### Strain normal to the plane of HfSnPb2O6 (Pmm2) as a function of biaxial strain in the (010) plane

Calculations with r2SCAN in VASP 6.6.1 are used to determine the biaxial strain in the (010) plane at which HfSnPb2O6 (Pmm2) has a strain normal to the plane of 1.21 %, within 0.20 %. Calculations are available only at -2, -1, +1 and +2 %, so the question can be answered only for these settings.

A first calculation is made at −2 % and gives 1.52 %. It is known that a crystal that is stretched in a plane usually gets thinner across it. With the current value too high, the search therefore continues at +1 %, where the result is −0.73 %. The runs at −2 % and +1 % fall on either side of the target. A run at −1 %, between them, gives 0.74 %. The target 1.21 % falls between the results for −2 % and −1 %, which are adjacent settings. Both miss the tolerance. Closest: −2 %, at 1.52 %. A straight line between the two results crosses the target near −1.6 %.